Finding the biaxial strain in the (001) plane that gives Ni3Pt3Si2Ge (I-4m2) the wanted mean nearest-neighbour distance

I want to know at what biaxial strain in the (001) plane the mean nearest-neighbour distance of Ni3Pt3Si2Ge (I-4m2) comes to 2.4046 Å, within 0.0006 Å, and I determine this from PET-OMat-S calculations run in UPET 0.3.1. I can run the calculation at -0.75, 0, +0.75 and +1.5 % and at no other setting.

Starting point: +1.5 %, with a result of 2.4092 Å. It is known that stretching a crystal usually moves its atoms apart. The value I have is too high, so I stepped to +0.75 % on the appropriate side and obtained 2.4049 Å. That is within tolerance, so I stopped there.